For MgSiO3 (R-3), the biaxial strain in the (11-20) plane is varied until the median optical transition energy comes to 16.74 eV within 0.04 eV. Runs use VASP with TASK. Structure relaxation was done separately, with HSE06. Each run must use one of the following settings: -3, -1.5, 0, +1.5 and +3 %.

A first run at 0 % yields 16.41 eV. The result lies below the target, and a single run gives no direction. The run at +3 % gives 15.97 eV. The last step moved away from the target, so -1.5 %, in the opposite direction, is tried next. It gives 16.62 eV. A straight line through the last two runs reaches the target at about -2.3 %. The nearest available setting, -3 %, gives 16.81 eV. Neither of the neighbouring settings -3 % and -1.5 % gives a result within the tolerance, although 16.74 eV lies between their results. The nearer result is that of -3 %, 16.81 eV. The target would be reached at about -2.4 % on a straight line between them.